In this example we ask which of 10 bismuth-doped crystals has a substitution energy of 5.859 eV, within 0.300 eV. The substitution energy is calculated for one candidate at a time, using r2SCAN+rVV10 in the unnamed plane-wave code.

The following table gives the distance to the site's neighbours for every candidate. These values were obtained in earlier calculations.

```
candidate    crystal structure                      defect  mean distance to neighbours (Å)
WMo2Te4Se2               P-6m2  Bi-doped, cell of 36 atoms                           2.8621
Li2TiF6               P4_2/mnm  Bi-doped, cell of 36 atoms                           2.1191
V2H                       C2/m  Bi-doped, cell of 36 atoms                           2.7295
ReMo3S8                   Pmm2  Bi-doped, cell of 24 atoms                           2.6151
SbTe                     P-3m1  Bi-doped, cell of 48 atoms                           3.1379
TaNO                      C2/m  Bi-doped, cell of 48 atoms                           2.1862
Mg2InAgS4                I-42m  Bi-doped, cell of 40 atoms                           2.7690
SnPb5Te4S2                  Pm  Bi-doped, cell of 24 atoms                           3.0764
TiZnO3                     R3c  Bi-doped, cell of 40 atoms                           2.1347
Ge2SnSb2Te6                R3m  Bi-doped, cell of 33 atoms                           3.0381
```

Among bismuth-doped crystals, a larger distance to the site's neighbours has mostly gone together with a lower substitution energy in earlier results. This helps us decide which candidate to try next.

A first calculation is made for Bi-doped Mg2InAgS4. The result is 4.676 eV. The result falls short of the target. Following the rule of thumb, we move to a smaller distance to the site's neighbours and calculate Bi-doped ReMo3S8, whose distance to the site's neighbours is 2.6151 Å. The result is 6.039 eV. This meets the target: Bi-doped ReMo3S8 gives 6.039 eV. The search required two runs.